To identify which of 10 crystals of two elements reaches a band gap of 5.51 eV within 0.20 eV, the band gap is calculated candidate by candidate with LDA as implemented in GPAW. The calculations were carried out on structures that had already been relaxed with r2SCAN. Known values of the mean atomic mass for the candidates are collected in the following table.

```
candidate        mean atomic mass (u)
ZnO (P4_2/mnm)                   40.7
SiO2 (P6_422)                    20.0
W6C5 (C2/m)                     105.7
TaGe2 (P6_222)                  108.7
Ga2Se3 (Cc)                      75.3
TiO2 (P4_2/mnm)                  26.6
Zr3O (R-3c)                      72.4
Pt2Si (P-62m)                   139.4
BeO (P4_2/mnm)                   12.5
CdPb (P4/mmm)                   159.8
```

For crystals of two elements, it is known from earlier results that the band gap is mostly smaller where the mean atomic mass is higher. This relation served as a guide in the search. The first candidate is ZnO, for which a band gap of 0.74 eV is obtained. The value is too low, and BeO, having a lower mean atomic mass of 12.5 u, is therefore examined. It gives 7.22 eV. A straight-line estimate through the latest two results gives a mean atomic mass of about 19.9 u. Of the candidates not yet calculated, SiO2 lies nearest, at 20.0 u, and yields 5.47 eV. This crystal meets the target within the tolerance and is thus the one being looked for.